Problem: which of 9 films that contain hafnium has an ionisation energy of 4.715 eV, within 0.100 eV? The ionisation energy is calculated with PBE in VASP, one candidate at a time. The crystal structures were relaxed beforehand with another method, PBEsol.

From earlier calculations, the candidates have the band gaps shown in the table.

| candidate | crystal structure | film | band gap (eV) |
|---|---|---|---|
| Hf3SiO8(010) | Cmmm | 9.9 Å | 2.180 |
| HfO2(100) | Pca2_1 | 10.4 Å | 4.119 |
| Hf3Si2O10(001) | – | 8 Å, Si at the surface | 3.432 |
| Hf3Ta2O10(001) | – | 8 Å, Ta at the surface | 0.160 |
| ZrHfSe2O2(010) | – | 7 Å, Se at the surface | 0.217 |
| BaSrHf2O6(100) | I-42m | 11.6 Å | 3.698 |
| Hf2N2O(100) | C2/m | 17.8 Å | 1.967 |
| Y2HfSiO7(010) | Cm | 4.6 Å | 3.172 |
| RbHfAgTe3(010) | P2_1/m | 4.2 Å | 1.457 |

Since earlier results for films that contain hafnium mostly pair a larger band gap with a higher ionisation energy, this trend directs the search. The search begins with Hf3Ta2O10(001), which gives 3.322 eV. The result lies below the target, so Hf2N2O(100), whose band gap is larger at 1.967 eV, is tried. It gives 4.778 eV. Since this result meets the target within the tolerance, this crystal is the answer.